The question is which of 8 crystals of space group R-3m reaches a minimum direct gap of 2.99 eV within 0.20 eV. Each candidate gets its own PBE0@PBE calculation in GPAW 26.7.0. I used structures relaxed with PBEsol as input for these calculations. The mean atomic mass is already known for every candidate and is listed below.

```
candidate   mean atomic mass (u)
InAgO2                        64
Ba3P2O8                       46
Mg3ZnSn2O8                    36
PtPbF6                        65
Sr3P2O8                       35
RbTlO2                        80
NaTlO2                        65
Ca3P2O8                       24
```

I rely on a trend seen in earlier results for crystals of space group R-3m: those with a higher mean atomic mass mostly have a smaller minimum direct gap.

My first calculation is for Ba3P2O8. The result is 7.91 eV. The result is too high. Next is RbTlO2, whose mean atomic mass is higher at 80 u, and it gives 2.88 eV. The result is close enough to 2.99 eV, which makes this the crystal I was after.